The aim is to find the biaxial strain in the (010) plane at which HfPtSi2 (Pmc2_1) has a mean nearest-neighbour distance of 2.5438 Å, within 0.0020 Å. The runs use PET-OMat-S in UPET 0.3.1. The possible settings are -3.6, -2.4, -1.2 and 0 %. Values between them were not calculated.

A first calculation at 0 % yields 2.5515 Å.

The result so far was too high. Since stretching a crystal usually moves its atoms apart, the next run used -1.2 %. It gave 2.5436 Å.

The result lies within the tolerance. No further runs were needed.